Calculations with PBEsol in Quantum ESPRESSO 7.5 were run on one candidate at a time to find which of 12 films with (100) faces that contain fluorine had a surface energy of 0.30 J/m², within 0.02 J/m². Earlier calculations had already given mean nearest-neighbour distance for every candidate. These values are listed below.

```
candidate      crystal structure    film  mean nearest-neighbour distance (Å)
Al4N3F3(100)                  C2   8.1 Å                                 1.85
Cd2HgF6(100)                Immm   5.8 Å                                 2.30
ZnCdF4(100)                 Cmmm  13.9 Å                                 2.05
Cs4PF(100)                Pmn2_1   5.7 Å                                 2.86
Mg3Br4F2(100)             I4/mmm   3.9 Å                                 2.24
CoF2(100)                 rutile   9.2 Å                                 1.96
SrBrF(100)                P4/nmm   6.3 Å                                 2.65
YTeF(100)                 P4/nmm  12.2 Å                                 2.52
SrZnNF(100)               P4/nmm   3.7 Å                                 2.19
PdF2(100)               P4_2/mnm   9.6 Å                                 2.08
InCuF4(100)                 C2/m   6.9 Å                                 2.01
BaIF(100)                 P4/nmm  11.5 Å                                 2.88
```

Candidates were picked using a trend seen in earlier results for films with (100) faces that contain fluorine, where those with a larger mean nearest-neighbour distance mostly showed a lower surface energy.

PdF2(100) was calculated first and gave 0.47 J/m². To bring the value down toward the target, Mg3Br4F2(100) was taken next for its larger mean nearest-neighbour distance of 2.24 Å. The result was 0.30 J/m². This crystal met the tolerance, and the search ended with it. In total, two runs were made.